### Target minimum direct gap in crystals that contain germanium: candidate search

The question is which of 9 crystals that contain germanium reaches a minimum direct gap of 6.047 eV within 0.200 eV. Calculations with PBE0 in VASP address one candidate at a time. Geometry relaxation was done separately, with PBEsol. Known mean atomic mass for all candidates:

```
candidate         structure  mean atomic mass (u)
HfNiGe         half-Heusler                   103
SiGe3O8                  C2                    31
SiGe15                   Pm                    70
Si3Ge2Sn               Imm2                    58
SiGeO4                 Cmmm                    27
GeO2                 P3_121                    35
NbGe2SbO6              Amm2                    46
Zn4GeBr4              P-43m                    73
ZrGeO3     cubic perovskite                    42
```

Among crystals that contain germanium, a higher mean atomic mass mostly goes with a smaller minimum direct gap, according to earlier results. The search uses this.

1. First candidate: NbGe2SbO6. Its minimum direct gap is 3.303 eV.
2. That is too low. Next comes a crystal with a lower mean atomic mass: SiGeO4, at 27 u. It gives 5.899 eV.

This crystal satisfies the search for 6.047 eV. Total: two runs.